Among 10 crystals that contain niobium, a crystal with a product of resistivity and mean free path of 7.0 ×10⁻¹⁶ Ω m² within 0.3 ×10⁻¹⁶ Ω m² is sought. The candidates are calculated one after another with PBE in VASP.

Values of the Fermi velocity are available from earlier calculations for all candidates and are collected in the table below.

| candidate | structure | mean Fermi velocity (×10⁵ m/s) |
|---|---|---|
| NbW | CsCl type | 7.7 |
| Nb2PC | P3m1 | 3.7 |
| NbAlNiCu | P4mm | 4.4 |
| NbSiC2 | P3m1 | 2.9 |
| TaNbGe2 | R-3m | 4.5 |
| NbW | Imma | 6.6 |
| TiNbB2 | P4/mmm | 6.7 |
| NbPd3 | I4/mmm | 4.4 |
| TaNb3 | Fm-3m | 5.2 |
| Nb3W | Fm-3m | 5.7 |

Earlier results for crystals that contain niobium show that those with a higher Fermi velocity mostly have a smaller product of resistivity and mean free path. This trend was used to guide the choice of candidates.

1. The search is begun with NbPd3, giving 13.3 ×10⁻¹⁶ Ω m².
2. This result is too high, so a crystal with a higher Fermi velocity is taken next: NbW (CsCl type), with a Fermi velocity of 7.7 ×10⁵ m/s. It gives 6.8 ×10⁻¹⁶ Ω m².

The target of 7.0 ×10⁻¹⁶ Ω m² is reached within the tolerance, and the search was completed after two runs with this crystal.